At which thickness of a film with (010) faces does the density of states near the Fermi level of Hf4CN (Cmmm) reach 0.76 states/eV per atom, within 0.01 states/eV per atom? Calculations with LDA in SIESTA answer this. The structures were relaxed beforehand with PBE. The choice is limited to 3.8, 7.6, 11.4 and 15.2 Å, since runs are possible only there.

The first result, at 15.2 Å, is 0.64 states/eV per atom.

Too low at the end of the range: the first run leaves only one side to search. Running 11.4 Å next gives 0.76 states/eV per atom.

That lies close enough to the target of 0.76 states/eV per atom, and the search stops here.